## Finding the biaxial strain in the (0001) plane at which Al3As2P (P3m1) reaches a set strain normal to the plane

Sought is the biaxial strain in the (0001) plane that brings the strain normal to the plane of Al3As2P (P3m1) to -1.4 %, to within 0.1 %, as calculated with GFN1-xTB in tblite. Results can be obtained for -2.4, -1.2, +1.2 and +2.4 %, and for no other settings.

To begin, +1.2 % is tried, giving -0.7 %.

The value so far is too high. Since a crystal that is stretched in a plane usually gets thinner across it, the next setting is +2.4 %, which gives -1.4 %.

That result is close enough to the target of -1.4 %, and the search stops after two runs.